Among 10 crystals of three elements, one with a maximum zone-centre phonon frequency without LO shift within 20.00 cm⁻¹ of 159.97 cm⁻¹ is sought. Calculations with PET-MAD-S 1.6 in UPET are run for one candidate at a time.

Each candidate's volume per atom comes from earlier calculations and is shown in the following table.

| candidate | structure | volume per atom (Å³) |
|---|---|---|
| Ca3SiO | Pm-3m | 20.655 |
| YZrHf2 | Pmm2 | 24.622 |
| TiNbSi4 | P2_1/m | 14.414 |
| Al5GeSn2 | P3m1 | 22.377 |
| CrW3O12 | Pmm2 | 13.559 |
| ScInSn | half-Heusler | 26.320 |
| Mg3Zn5Te8 | Pmm2 | 30.358 |
| Lu3ScAg4 | Im-3m | 21.493 |
| ZrTi2N3 | Immm | 10.483 |
| ScTaP2 | P6_3/mmc | 17.122 |

Among crystals of three elements, a larger volume per atom has mostly gone with a lower maximum zone-centre phonon frequency without LO shift in earlier results, and the search uses this as a guide.

The search begins with ScTaP2, which gives 376.61 cm⁻¹.

With the result too high, Al5GeSn2 follows, having a larger volume per atom of 22.377 Å³. It gives 347.75 cm⁻¹.

Since the value is above the target, a candidate with a larger volume per atom is chosen: ScInSn, at 26.320 Å³. Its result is 167.69 cm⁻¹.

That makes it the crystal sought, and the search stops after three runs.